For Sn4Te2SeS (P2/m), the aim is an in-plane stress of −0.9 GPa, within 0.2 GPa, and the biaxial strain in the (001) plane needed for it is sought through calculations with rev-vdW-DF2 in CP2K. Runs could be performed at -3, -1.5, +1.5 and +3 % and at no other settings.

At +1.5 %, the first run yields 0.9 GPa.

The value so far was too high. Since more stretching needs more tensile stress, the next run moved to −1.5 %, which gave −0.9 GPa.

The result falls within the tolerance, which concluded the search.